## The density of Mg3Sb2P4 (P-43m) as a function of biaxial strain in the (001) plane

Calculations with r2SCAN, run in VASP 6.6.1, were set up to find the biaxial strain in the (001) plane at which the density of Mg3Sb2P4 (P-43m) reached 3.09 g/cm³, give or take 0.01 g/cm³. Only a fixed set of settings was available for the simulations: 0, +1.2, +2.4 and +3.6 %.

At 0 %, the starting point, the result was 3.18 g/cm³. With the current value too high, the search drew on a basic fact: stretching a crystal usually lowers its density. Following it, the next run was made at +1.2 % and gave 3.15 g/cm³.

According to a linear estimate from the last two points, the target lay at about +3.6 %. The run at +3.6 %, the nearest setting, gave 3.09 g/cm³. The value was within the tolerance of the target, which ended the search after three runs.